### Finding the pressure that gives Sr4ScNbSe8 (C2/m) a chosen mean nearest-neighbour distance

The goal is to find the pressure that gives Sr4ScNbSe8 (C2/m) a mean nearest-neighbour distance of 2.646 Å, within 0.004 Å. Calculations with PBE in GPAW are used for this. The calculations can only be done at 0, 2, 4 and 6 GPa.

I started at 0 GPa. This gives 2.735 Å. So far the result is too high. Since pressure usually brings the atoms closer together, the next setting should be 2 GPa. The run with 2 GPa gives 2.699 Å. The last step went the right way but not far enough. The next run is therefore at 4 GPa, further on. It gives 2.670 Å. A straight line through the last two runs reaches the target at about 5.7 GPa. The nearest available setting is 6 GPa. It gives 2.647 Å. This value is close enough to 2.646 Å. No further runs are needed.